The question is at which biaxial strain in the (0001) plane the in-plane stress of TaW3Mo2N6 (P3m1) reaches 5.6 GPa, within 1.0 GPa. Calculations with r2SCAN in VASP 6.6.1 are used to answer it. The accessible settings are limited to -1.6, -0.8, +0.8 and +1.6 %.

A first run at +1.6 % gives 10.2 GPa. Because more stretching needs more tensile stress, the search can respond to a value that is too high in a definite way. It continues with +0.8 %. That run gives 5.2 GPa. This meets the target of 5.6 GPa within the tolerance. Two runs were needed in total. An interpolation between the runs places the exact value of 5.6 GPa near +0.864 %.